The task is to find, among 10 crystals that contain rubidium, a crystal with a volume per atom of 12.8 Å³, within 0.6 Å³. Each candidate is calculated in turn with vdW-DF-cx in SIESTA. Below, each candidate is listed with its mean atomic mass, which we already know.

```
candidate     structure  mean atomic mass (u)
RbTiCuN2          P-4m2                    45
RbW2O6            Fm-3m                    61
RbCl          CsCl type                    60
Rb2Ti2Au2PN3       Fmm2                    73
RbMnCuN2          P-4m2                    46
Rb2Ni3S4           Fmmm                    53
Rb2AgPdF6         Fm-3m                    50
Rb2PbO3          Cmc2_1                    71
Cs3RbCl4          Im-3m                    78
Rb5NaSe3          P-62m                    76
```

In earlier results for crystals that contain rubidium, mean atomic mass and volume per atom mostly rise together: a higher mean atomic mass tends to mean a larger volume per atom.

For Rb2PbO3, the first candidate, we obtain 20.6 Å³.

That is too high, so the next candidate should have a lower mean atomic mass: RbW2O6, with 61 u. It gives 13.2 Å³.

This is close enough, so the search ends with this crystal after two runs.